Calculations with PBEsol in the unnamed code are used to find, among 12 films with (010) faces that contain germanium, a crystal whose work function equals 4.06 eV to within 0.02 eV. Only one candidate is calculated at a time. For each candidate, the mean nearest-neighbour distance has been obtained in earlier calculations. These values are collected in the table below.

| candidate | crystal structure | film | mean nearest-neighbour distance (Å) |
|---|---|---|---|
| W2MoSi5Ge(010) | Cm | 6.8 Å | 2.54 |
| TiNiGe2(010) | Pmn2_1 | 11.5 Å | 2.45 |
| AuGe2Sn2(010) | – | 12 Å, Ge at the surface | 2.74 |
| LaPt2SiGe(010) | Pmm2 | 15.1 Å | 2.58 |
| GdYGe2(010) | Amm2 | 4.3 Å | 2.73 |
| La3Lu2Pt10Si5Ge5(010) | – | 11 Å, Lu at the surface | 2.56 |
| SiGe3SnPb2C(010) | Amm2 | 8.3 Å | 2.37 |
| TaWSi2Ge2(010) | – | 8 Å, Ge at the surface | 2.58 |
| Cu2GeTe3(010) | Imm2 | 6.3 Å | 2.50 |
| Ti2SiGe(010) | C2/m | 7.3 Å | 2.61 |
| ScZrGa2Ge2(010) | Amm2 | 5.8 Å | 2.76 |
| Pd2SiGe(010) | Pmc2_1 | 18.5 Å | 2.44 |

For films with (010) faces that contain germanium, a larger mean nearest-neighbour distance has been found in earlier results to go mostly with a smaller work function, and the selection was guided accordingly. The first candidate is Cu2GeTe3(010), for which a work function of 4.76 eV is obtained. As the value exceeds the target, a candidate with a larger mean nearest-neighbour distance is chosen, namely ScZrGa2Ge2(010) (2.76 Å), which yields 3.87 eV. Based on a straight line through the last two values, the target lies at a mean nearest-neighbour distance of approximately 2.70 Å. The closest candidate not yet calculated is GdYGe2(010), at 2.73 Å, and its result is 3.75 eV. For GdYGe2(010), the deviation from the target increased rather than decreased, indicating that the mean nearest-neighbour distance does not fully account for the result. The search proceeds nonetheless. Since the value is too low, the search moves to a smaller mean nearest-neighbour distance. For LaPt2SiGe(010), with 2.58 Å, 4.09 eV is obtained. With the result above the target, Ti2SiGe(010) is selected next for its larger mean nearest-neighbour distance of 2.61 Å. This yields 4.05 eV. This is within the tolerance of the target, 4.06 eV, and this crystal is therefore identified as the one sought. The search ended after five runs.